**Selecting from crystals of space group Cm by formation energy**

To find a formation energy of −0.5828 eV/atom within 0.0900 eV/atom among 12 crystals of space group Cm, candidates are calculated one at a time with PBE in SIESTA.

The table lists the volume per atom of each candidate from previous calculations.

| candidate | volume per atom (Å³) |
|---|---|
| AlGaIn4N6 | 14.5 |
| Al6SbAs3P2 | 23.9 |
| SiGeSn | 26.8 |
| HfTiV2O8 | 12.3 |
| ZrHf2SiSe8 | 27.7 |
| ScGa3O6 | 11.1 |
| Zr3Nb3CN5 | 11.6 |
| Mg5CdO6 | 13.1 |
| Al3Ga2InP2N4 | 15.0 |
| BaLaBi2Sb2 | 36.3 |
| YSc5InN7 | 12.3 |
| Al3Ga2InP6 | 22.0 |

Since earlier results for crystals of space group Cm show that a larger volume per atom mostly goes with a higher formation energy, the choice follows this trend.

First, HfTiV2O8 is calculated, giving −2.8179 eV/atom. Too low. The next candidate has a larger volume per atom: ZrHf2SiSe8, at 27.7 Å³, gives −0.9272 eV/atom. Being too low, the result calls for a larger volume per atom. BaLaBi2Sb2, with 36.3 Å³, gives −0.6251 eV/atom. The search therefore ends here, with this crystal as the one sought.